In this example we had 10 crystals of space group I-4 and wanted to find one with an effective hole mass of 0.4 mₑ, within 0.1 mₑ. We calculated the effective hole mass with PBE in VASP 6.6.1, one candidate at a time. The following table shows the band gap for each candidate, taken from earlier calculations.

| candidate | band gap (eV) |
|---|---|
| LiZnAsO4 | 2.99 |
| AlAgSi2N4 | 1.70 |
| AlGaAg2Te4 | 0.57 |
| LiLaZrHfO6 | 3.72 |
| AlGaAg2Se4 | 0.65 |
| GeSnSe4 | 1.40 |
| KLaZrHfO6 | 3.81 |
| La4ZnHgSe8 | 1.47 |
| ScZrTiTaO8 | 2.74 |
| Zn4TeSe2S | 1.15 |

Our choice was guided by earlier results for crystals of space group I-4. In those, a larger band gap had mostly come with a larger effective hole mass.

Our first calculation was for KLaZrHfO6, which gave 1.3 mₑ. This was too high, so next we chose a crystal with a smaller band gap: LiZnAsO4, whose band gap is 2.99 eV. It gave 3.4 mₑ. Here the rule of thumb failed: the result for LiZnAsO4 was further from the target than before. Other things besides the band gap played a part, so we went on. We were above the target. Following the rule of thumb, we tried AlGaAg2Se4, whose band gap of 0.65 eV is smaller. The result was 0.2 mₑ. The result was below the target. We therefore picked Zn4TeSe2S, with a larger band gap of 1.15 eV, and got 0.2 mₑ. Too low. We moved to a crystal with a larger band gap and chose GeSnSe4, at 1.40 eV. Its result was 0.5 mₑ. Since this matched the target of 0.4 mₑ closely enough, we had found the crystal we wanted.